The strain normal to the plane of PtPb (NiAs type) should come to 0.661 %, within 0.100 %. The question is which biaxial strain in the (10-10) plane achieves this. Runs with PBEsol in VASP are used to find out. The search is limited to -1, -0.5, +0.5 and +1 %. Runs cannot be made at any other setting.

First run: at +0.5 %, the value is −0.615 %. The value so far is too low. It is known that a crystal that is stretched in a plane usually gets thinner across it. The next setting is therefore −0.5 %. It gives 0.607 %. This is within the tolerance. The search ends.